Candidates for a given effective hole mass among crystals of two elements

Among 11 crystals of two elements, a crystal with an effective hole mass of 0.914 mₑ, within 0.100 mₑ, is sought. Candidates are calculated one after the other with PBE in VASP. For each candidate, the band gap has been determined in earlier calculations. These values are collected in the table below.

```
candidate	structure	band gap (eV)
Si11Ge	Pmm2	0.58
Nb2O5	C2/c	2.55
ZrO2	fluorite	3.31
As2O3	P-3m1	0.82
BeS	wurtzite	3.71
Si3Ge7	Cm	0.38
TeO2	P2_12_12_1	2.89
Si5C3	C2/c	0.42
CaSe	rock salt	2.08
SiGe	C2/c	0.56
Ga3Fe	P4_2/mnm	0.44
```

For crystals of two elements, it is known from earlier results that a larger band gap mostly goes with a larger effective hole mass. Candidates are chosen with this in mind.

A first calculation was made for Si11Ge, giving 0.209 mₑ.

To bring the result up, a candidate with a larger band gap is needed. The next calculation is for As2O3, with a band gap of 0.82 eV, and gives 0.917 mₑ.

Since this crystal meets the target, it is taken as the result of the search, which required two runs.